The question is which of 8 crystals of space group R3m that contain phosphorus has a Young's modulus of 120.5 GPa, within 6.0 GPa. To answer it, the Young's modulus is calculated with LDA in CP2K 2026.2, one candidate after the other. The table lists the mean nearest-neighbour distance of each candidate, taken from earlier calculations.

```json
[
  {"candidate": "InBP2", "mean nearest-neighbour distance (Å)": 2.1051},
  {"candidate": "GaBP2", "mean nearest-neighbour distance (Å)": 2.0553},
  {"candidate": "BiPTe2S", "mean nearest-neighbour distance (Å)": 2.7953},
  {"candidate": "AlBP2", "mean nearest-neighbour distance (Å)": 2.0619},
  {"candidate": "In2PBr", "mean nearest-neighbour distance (Å)": 2.6743},
  {"candidate": "ZrTiPTe2", "mean nearest-neighbour distance (Å)": 2.6237},
  {"candidate": "Ga2PBr", "mean nearest-neighbour distance (Å)": 2.4605},
  {"candidate": "Al4As3P", "mean nearest-neighbour distance (Å)": 2.4032}
]
```

The choice here is guided by earlier results for crystals of space group R3m that contain phosphorus: a larger mean nearest-neighbour distance mostly comes with a lower Young's modulus.

First in line is In2PBr, with a calculated value of 26.6 GPa.

This is too low, so a crystal with a smaller mean nearest-neighbour distance is tried next: InBP2, whose mean nearest-neighbour distance is 2.1051 Å. It gives 114.2 GPa.

A linear estimate based on the last two results points to a mean nearest-neighbour distance of about 2.0642 Å, and AlBP2, the nearest remaining candidate at 2.0619 Å, yields 186.0 GPa.

The search ends here without a match. From the results so far and the rule that guided the search, the wanted crystal should have a mean nearest-neighbour distance between 2.0619 Å and 2.1051 Å, but none of the untried candidates falls in that range. The closest result came from InBP2, at 114.2 GPa.